The pressure at which Fe3Pt (Cu3Au type) reaches a desired Fermi velocity

We look for the pressure that brings the Fermi velocity of Fe3Pt (Cu3Au type) to 3.05 ×10⁵ m/s, within 0.01 ×10⁵ m/s, using r2SCAN calculations in GPAW. Before these calculations, PBE relaxes the crystal structures. We can compute the crystal only at 0, 3, 6, 9 and 12 GPa.

A first calculation at 3 GPa yields 2.99 ×10⁵ m/s.

Too low. To find the direction, we add a run at 0 GPa and obtain 2.94 ×10⁵ m/s.

A linear estimate from the last two results points to about 6.6 GPa. We run the closest setting, 6 GPa, and get 3.05 ×10⁵ m/s.

This one is within the tolerance, and the search finishes.